The aim is to find the share of Si replaced by C at which Si (diamond) has a Debye temperature of 2230.0 K, within 80.0 K. The Debye temperature is calculated with PBEsol in GPAW. Runs are possible only at the following settings: 0, 12.5, 50, 75 and 100 %.

Starting point: 50 %, with a result of 1143.0 K. The value is too low. With a single run the direction is unknown, so a second run follows at 12.5 %, giving 673.3 K. Wrong direction. The next setting, 75 %, lies on the opposite side and yields 1452.1 K. The previous step went the right way but fell short. At 100 %, further along, the result is 2230.7 K. This is within the tolerance of the target, and the search stops after four runs.